Question: which of 9 films with (11-20) faces has an ionisation energy of 4.8 eV, within 0.1 eV? The ionisation energy is calculated for one candidate at a time with PBEsol in VASP.

Known band gap per candidate, taken from previous calculations:

```
candidate         crystal structure             film  band gap (eV)
CdSe(11-20)                wurtzite            6.5 Å           1.76
Al4SbP3(11-20)                  R3m            8.0 Å           0.79
MgHg2Te2S(11-20)               P3m1            8.9 Å           1.06
Cs2O(11-20)                    R-3m            4.1 Å           0.91
In2CS(11-20)                   P3m1            5.7 Å           0.18
LiAlS2(11-20)                   R3m            5.6 Å           2.00
MgSnSb2(11-20)                  R3m            4.6 Å           0.84
Ge2Sn(11-20)                  P-3m1  8.4 Å, H-capped           0.73
Ga2AsN(11-20)                  P3m1            3.6 Å           2.06
```

Among films with (11-20) faces, those with a larger band gap have mostly had a higher ionisation energy in earlier results. The choice follows this trend. First run on LiAlS2(11-20): 6.2 eV. Since the value is above the target, MgHg2Te2S(11-20) follows, with its smaller band gap of 1.06 eV. It gives 5.4 eV. Straight-line estimate: band gap 0.35 eV. Next: In2CS(11-20), at 0.18 eV. Result 4.7 eV. This crystal is the one sought. Search complete.